## Tuning the mean nearest-neighbour distance of Al2GaSb3 (P3m1) by strain along [0001] under uniaxial stress

At which strain along [0001] under uniaxial stress does the mean nearest-neighbour distance of Al2GaSb3 (P3m1) reach 2.6629 Å, within 0.0020 Å? This is answered here by calculations with PBE in VASP. For reference, the available settings are -2.4, -1.2, 0, +1.2 and +2.4 %, and no others.

Starting at 0 %, the calculation gives 2.6936 Å.

It is known that stretching a crystal usually moves its atoms apart. With the current value too high, the next setting to try is −1.2 %, which yields 2.6778 Å.

A linear estimate based on the two most recent runs points to about −2.3 %. Running at the nearest setting, −2.4 %, gives 2.6621 Å.

With this, the target of 2.6629 Å is reached within the tolerance, and no further runs are needed.

The table below lists every run described above, in the order in which they were made.

```
strain (%)  mean nearest-neighbour distance (Å)
0                                        2.6936
−1.2                                     2.6778
−2.4                                     2.6621
```